# A search over biaxial strain in the (001) plane for the wanted Fermi velocity of PdPtW (Imm2)

Take PdPtW (Imm2). We change its biaxial strain in the (001) plane until the Fermi velocity is 5.135 ×10⁵ m/s, within 0.006 ×10⁵ m/s. The calculations are PBEsol, done in the unnamed plane-wave code. The catch is that runs exist for -3.6, -2.4, -1.2 and 0 % and for nothing in between.

First try: 0 %. That gives 5.124 ×10⁵ m/s. At the extreme setting used first, the computed value is too low. The remaining settings lie on a single side, and -2.4 % is taken next. It gives 5.191 ×10⁵ m/s. We have bracketed it. The target falls between -2.4 % and 0 %. The next run is at -1.2 %, giving 5.139 ×10⁵ m/s. That is close enough to the target. The search took three runs. If we interpolate between the runs, we get about -0.88 % for exactly 5.135 ×10⁵ m/s.